We run Quantum ESPRESSO 7.5 with PBE on Ga4GeO8 (C2/m) and change the pressure until the minimum direct gap lands on 2.407 eV, within 0.040 eV. We can only run calculations at 0, 3, 6 and 12 GPa, so those are the settings we have to work with.

The first run, at 3 GPa, gives 2.224 eV. We're below the target, but with a single run we can't tell which direction helps. So we run at 6 GPa and get 2.403 eV. That falls inside the tolerance around the target, and we are done after two runs.